## Search over strain along [111] under uniaxial stress for a chosen basal-plane lattice thermal conductivity at 300 K of SiC (zinc blende)

I want the strain along [111] under uniaxial stress at which SiC (zinc blende) has a basal-plane lattice thermal conductivity at 300 K of 465.8 W/(m K), to within 5.0 W/(m K). The runs are PBEsol calculations in VASP 6.6.1. The settings available to me are -3, -1.5, +1.5 and +3 %, and no others.

I start at +1.5 %, which gives 419.2 W/(m K).

The value is below the target, but one point is not enough to know which way to go. At +3 % I get 372.6 W/(m K).

Wrong direction. Next run at -1.5 %, on the other side: 468.0 W/(m K).

That is within the tolerance, so I stop here after three runs.

For reference, here are all the runs, in the order I ran them.

\begin{tabular}{lr}
\hline
strain (\%) & basal-plane lattice thermal conductivity at 300 K (W/(m K)) \\
\hline
1.5 & 419.2 \\
3 & 372.6 \\
-1.5 & 468.0 \\
\hline
\end{tabular}